# Y2TaNbO8 (C2): the biaxial strain in the (010) plane that gives a wanted density

We searched for the biaxial strain in the (010) plane that brings the density of Y2TaNbO8 (C2) to 6.374 g/cm³ within 0.009 g/cm³, using PBE in GPAW 26.7.0. Runs are available only at 0, +0.75, +1.5 and +2.25 %.

First result: 6.432 g/cm³, at 0 %.

With the value too high and given that stretching a crystal usually lowers its density, the search continues at +1.5 %: 6.311 g/cm³.

A linear estimate from the last two runs puts the target at about +0.72 %, so we run the closest setting, +0.75 %, and get 6.372 g/cm³.

That is within tolerance, so no further run is needed. The search took three runs.